We want the minimum direct gap of Na2CuCl3 (P-3m1) to equal 2.726 eV, within 0.060 eV. The setting we vary is the pressure. Each run is an LAK calculation in VASP 6.6.1. Keep in mind how the structures were prepared. They were relaxed earlier with PBEsol. Keep in mind that only a few settings are available. They are 0, 3, 6 and 12 GPa.

We begin at 12 GPa. The first run gives 3.587 eV. The first run sat at one end of the range of settings, and its result came out too high. That leaves settings on one side only. The next run, at 3 GPa, gives 2.757 eV. This is within the tolerance. So the search stops here.